Screening point defects in crystals that contain aluminium for a given substitution energy

I looked for a crystal among 10 point defects in crystals that contain aluminium with a substitution energy of 3.7 eV, within 0.1 eV, calculating the substitution energy for one candidate at a time with r2SCAN in VASP. The change in volume per atom of each candidate is known from earlier calculations and is listed below.

| candidate | crystal structure | defect | change in volume (%) |
|---|---|---|---|
| InAlSb2 | R3m | Cd-doped, cell of 28 atoms | 0.8 |
| CaAl2 | cubic Laves | Ge-doped, cell of 24 atoms | −0.6 |
| AlAs | zinc blende | Bi-doped, cell of 54 atoms | 1.3 |
| GaAlAs2 | P2/m | Ge-doped, cell of 32 atoms | 0.0 |
| Al2Ga4As3P3 | Pm | Sn-doped, cell of 24 atoms | 3.2 |
| SrAl2GaAs | P3m1 | Si-doped, cell of 30 atoms | −0.6 |
| Al3Ga3Sb4As2 | Cm | Si-doped, cell of 24 atoms | −2.3 |
| Al5Co2 | P6_3/mmc | Pb-doped, cell of 28 atoms | 3.8 |
| Al2AsP | R3m | In-doped, cell of 28 atoms | 1.5 |
| Al4CuPt3 | R3 | Au-doped, cell of 32 atoms | 1.1 |

I picked the next candidate using a trend seen in earlier results for point defects in crystals that contain aluminium, where those with a larger change in volume per atom mostly also have a higher substitution energy.

1. The substitution energy of Ge-doped GaAlAs2, the first candidate, is 1.1 eV.
2. Because this is too low, I picked Pb-doped Al5Co2 next, with a larger change in volume per atom (3.8 %). The calculation yields 3.7 eV.

With this result, the crystal meets the target value 3.7 eV, and no further candidates were needed.